At which pressure does the Fermi velocity of CuPt (R-3m) reach 7.42 ×10⁵ m/s, within 0.01 ×10⁵ m/s? We answer this with PBE calculations in FLEUR MaX-R8.1. Before these calculations, all structures were relaxed with a different method, r2SCAN. Runs are possible only at 0, 1.5, 3 and 6 GPa, so the answer is limited to these settings.

The search begins at 0 GPa, which gives 7.34 ×10⁵ m/s.

Run one was made at the edge of the available settings. Its value was too low, which leaves settings on one side only. Setting 3 GPa comes next and gives 7.42 ×10⁵ m/s. With this, the target is met and the search is complete.